This search goes through 9 crystals that contain tin to find one with a Debye temperature of 180 K, within 9 K. The Debye temperature is calculated for one candidate at a time, using SevenNet-l3i5 in SevenNet 0.13.0. Known mean atomic mass of the candidates:

```
candidate,structure,mean atomic mass (u)
Ca6SiSnO2,P4/mmm,41.9
Hf3Mo3Sn2,R32,132.6
In2CuSn2,C2/c,106.1
Si6SnPb,P-42m,61.8
In2CdSnO6,P-6m2,55.7
SiGe2SnO8,Pmmm,35.0
Cu5AuSn6,C2/m,102.2
SnSiO4,F-43m,35.1
Fe2Sn3Pb,Fmm2,112.5
```

For crystals that contain tin, earlier results suggest that the mean atomic mass and the Debye temperature tend to move in opposite directions: a higher mean atomic mass mostly means a lower Debye temperature. That guides which candidate to try.

Our first calculation is for Si6SnPb. The result is 289 K.

Too high, so the next candidate should have a higher mean atomic mass. We take Cu5AuSn6 (102.2 u) and get 179 K.

So this crystal matches within the tolerance, and the search stops here.